Calculations with PET-OMat-S, run in UPET, are used to find the pressure at which Sr2ZrHfO6 (Pmm2) has a lattice parameter c of 4.11 Å to within 0.01 Å. Runs can be performed only at 0, 3, 6, 9 and 12 GPa.

Starting at 12 GPa gives 4.07 Å.

Because pressure usually shortens the lattice parameters, a value that is too low points towards 9 GPa. That setting yields 4.09 Å.

A linear estimate from the last two runs puts the target near 6.0 GPa. The closest setting available, 6 GPa, gives 4.12 Å.

That is close enough to 4.11 Å, and the search finishes here.